We search 13 crystals that contain platinum for a bulk modulus of 150.8 GPa, with a tolerance of 3.0 GPa, calculating one candidate at a time with PET-OMat-S in UPET. Earlier calculations give the volume per atom of each candidate, as listed in the table below.

| candidate | volume per atom (Å³) |
|---|---|
| AlNiPt (P3m1) | 13.66 |
| MnFeNi4Pt2 (Pmm2) | 12.54 |
| Ni4Pt4Si5Ge3 (Pm) | 14.35 |
| Mn4Co3Pt (P4/mmm) | 12.54 |
| TiPtSi2 (Pmc2_1) | 15.39 |
| Fe3CoAg4Pt4 (Pmm2) | 15.17 |
| Hg3Pt3Sn2 (Pm) | 21.18 |
| Fe5Co2PdPt2 (P4/mmm) | 12.96 |
| CoPt6IrSi8 (Cm) | 14.76 |
| Ga5PtW2 (P4/mmm) | 15.76 |
| CuAgPtSn (F-43m) | 16.79 |
| Ni2Pt4Si3 (Amm2) | 13.62 |
| Ta6AlPt (P-4m2) | 17.51 |

Among crystals that contain platinum, a larger volume per atom has mostly gone with a lower bulk modulus in earlier results. This helps us decide which candidate to try. First, Fe3CoAg4Pt4 is calculated, giving a bulk modulus of 141.3 GPa. The value lies below the target, and the next choice is therefore Ni4Pt4Si5Ge3, with a smaller volume per atom of 14.35 Å³. Its result is 152.8 GPa. As this falls within the tolerance, the search ends with this crystal, after two runs in total.